GeSnO4 (P2_1/c): tuning the in-plane stress through the biaxial strain in the (100) plane

The question is this. At which biaxial strain in the (100) plane does the in-plane stress of GeSnO4 (P2_1/c) reach 2.8 GPa, within 0.7 GPa? Calculations with rigid-ion Morse in LAMMPS 22 Jul 2025 will answer it. Runs are possible at -1.5, -0.75, +0.75 and +1.5 %, and at no other setting.

We begin at +1.5 %. The result is 6.4 GPa. The current value is too high. We recall that more stretching needs more tensile stress. This points to -0.75 % as the next setting, and the calculation gives -3.6 GPa. A linear estimate from the last two results points to about +0.69 %. We take the closest setting, +0.75 %, and obtain 3.3 GPa. This is within the tolerance. No further run is needed.